Among 9 crystals with the half-Heusler structure, the task is to identify a crystal whose elastic constant C11 equals 173.9 GPa within 8.0 GPa. Each candidate in turn is calculated with LDA in SIESTA 5.4.2.

Earlier calculations provide the volume per atom of each candidate, and the table below summarises them.

\begin{tabular}{lr}
\hline
candidate & volume per atom (Å³) \\
\hline
YPtBi & 24.119 \\
YPdBi & 23.750 \\
HfPtSi & 17.993 \\
YNiBi & 21.183 \\
NbNiSi & 14.497 \\
TiNiGe & 14.270 \\
VCoSi & 12.585 \\
LiCdN & 12.064 \\
NbFeSb & 16.861 \\
\hline
\end{tabular}

The choice was guided by a trend seen in earlier results for crystals with the half-Heusler structure, namely that a larger volume per atom mostly comes with a lower elastic constant C11.

The first candidate is NbFeSb, and its elastic constant C11 comes out as 364.6 GPa. The value exceeds the target, and the search therefore moves to a larger volume per atom. For YPtBi, with a volume per atom of 24.119 Å³, the result is 170.1 GPa. This value meets the target within the tolerance, so this crystal is the one being looked for.